The aim is to find, among 13 crystals of the Cu3Au type, a crystal whose lattice parameter a is 3.84 Å to within 0.05 Å. The lattice parameter a was computed with PBEsol+D3(BJ) in VASP 6.6.1, one candidate at a time.

For all candidates, the mean atomic mass is already known. The values are given in the following table.

| candidate | mean atomic mass (u) |
|---|---|
| InSb3 | 120.0 |
| CdCu3 | 75.8 |
| In3As | 104.8 |
| ScGa3 | 63.5 |
| HfH3 | 45.4 |
| In3Se | 105.9 |
| Hf3Au | 183.1 |
| Fe3Ge | 60.0 |
| ScRu3 | 87.0 |
| ScAl3 | 31.5 |
| SrMg3 | 40.1 |
| BaPb3 | 189.7 |
| Sn3Se | 108.8 |

Earlier results for crystals of the Cu3Au type show that those with a higher mean atomic mass mostly have a larger lattice parameter a. We use this to guide the choice of candidates.

A first calculation for CdCu3 gives 3.70 Å.

This is too low, so the next candidate should have a higher mean atomic mass. We chose ScRu3, with a mean atomic mass of 87.0 u, which gives 3.84 Å.

This crystal satisfies the target of 3.84 Å, which ends the search.